# Finding the biaxial strain in the (0001) plane that gives SrCa2As2 (P-3m1) a target density

The question here is at which biaxial strain in the (0001) plane the density of SrCa2As2 (P-3m1) reaches 3.36 g/cm³, within 0.01 g/cm³, and we answer it with PET-OMat-S calculations in UPET 0.3.1. Because runs can only be done at -2.4, -1.2, 0, +1.2 and +2.4 %, the question has to be settled at one of these settings.

Starting from 0 %, the result is 3.39 g/cm³. Our current value is too high. Physics points the way here: stretching a crystal usually lowers its density. Following that, we moved to +2.4 % and obtained 3.34 g/cm³. The linear estimate from the last two runs is about +1.4 %. The closest setting we can use is +1.2 %, which yields 3.36 g/cm³. This meets the tolerance, and the search is finished.